The aim is to find, among 12 crystals that contain palladium, a crystal whose transverse speed of sound is 2.308 km/s to within 0.040 km/s. Candidates were calculated one after another using SevenNet-0 in SevenNet 0.13.0.

The table below gives, for each candidate, the volume per atom obtained in earlier calculations.

```
candidate    structure  volume per atom (Å³)
AgAu3Pd2          C2/m                  17.1
Co5Pd3            Amm2                  12.9
Co5Pd              R32                  11.8
PdPt3Si4        P2_1/m                  15.3
Fe2Ni2PdPt3       Cmmm                  13.5
Co3Ni3Pd           R3m                  11.8
Ni3Pd             Pmmm                  12.1
CoPdPt2Si4          Pm                  14.4
Pd6Si2Ge         P-62c                  14.9
Co6PdPtSi8          R3                  11.8
MnNi2Pd3Ge3       Amm2                  14.3
MnNi5PdPt         Pmmm                  12.3
```

Among crystals that contain palladium, a larger volume per atom has in earlier results mostly gone together with a lower transverse speed of sound, and the search makes use of this.

For Fe2Ni2PdPt3, the first candidate, the calculated transverse speed of sound is 2.114 km/s.

To raise the result, a candidate with a smaller volume per atom is needed. Co5Pd3, at 12.9 Å³, gives 2.088 km/s.

Contrary to the rule of thumb, the result for Co5Pd3 moved away from the target, so the volume per atom is evidently not the only factor. The search continues. The next candidate is Ni3Pd, selected for its smaller volume per atom of 12.1 Å³, since the previous value was too low. Its result is 2.314 km/s.

This is the crystal that was looked for, and the search concludes after three runs.